The target is a transverse strain of 0.365 % for SiGeO4 (Cmmm), within 0.030 %, and the setting to be found is the strain along [100] under uniaxial stress. All runs use r2SCAN in the unnamed plane-wave code. Calculations can be run only at the following settings: -2.4, -1.2, +1.2 and +2.4 %.

The search begins at -1.2 %. The result is 0.164 %. So far the result is too low. It is known that a crystal that is stretched in one direction usually shrinks across it, and this points to -2.4 % as the next setting. That run gives 0.352 %. With 0.352 % at -2.4 %, the target of 0.365 % is met after two runs.